## Screening crystals that contain palladium for a given Fermi velocity

Which of 10 crystals that contain palladium has a Fermi velocity of 7.8 ×10⁵ m/s, within 0.2 ×10⁵ m/s? We compute the Fermi velocity one candidate at a time with PBEsol in Quantum ESPRESSO.

The table lists the mean nearest-neighbour distance of each candidate, taken from earlier calculations.

```json
[
  {"candidate": "Mn2PdPt (Pmmm)", "mean nearest-neighbour distance (Å)": 2.672},
  {"candidate": "YInPd2 (Heusler)", "mean nearest-neighbour distance (Å)": 2.896},
  {"candidate": "Ni3Pd (Cmmm)", "mean nearest-neighbour distance (Å)": 2.534},
  {"candidate": "MgPd (CsCl type)", "mean nearest-neighbour distance (Å)": 2.718},
  {"candidate": "FeNiPdRh (Pmmm)", "mean nearest-neighbour distance (Å)": 2.583},
  {"candidate": "TiPd (CsCl type)", "mean nearest-neighbour distance (Å)": 2.713},
  {"candidate": "TiZnPd2 (P4/mmm)", "mean nearest-neighbour distance (Å)": 2.673},
  {"candidate": "TiPdSi2 (P4/mmm)", "mean nearest-neighbour distance (Å)": 2.649},
  {"candidate": "CoNiPd2 (P-6m2)", "mean nearest-neighbour distance (Å)": 2.585},
  {"candidate": "LiPd2Pb (Heusler)", "mean nearest-neighbour distance (Å)": 2.763}
]
```

Following earlier results for crystals that contain palladium, in which a larger mean nearest-neighbour distance mostly came with a higher Fermi velocity, the choice is made accordingly.

Starting with FeNiPdRh, the Fermi velocity comes out as 3.6 ×10⁵ m/s. Below the target, hence LiPd2Pb next, whose mean nearest-neighbour distance of 2.763 Å is larger. Result: 7.9 ×10⁵ m/s. The target, 7.8 ×10⁵ m/s, is met within tolerance, so the search ends with this crystal after two runs.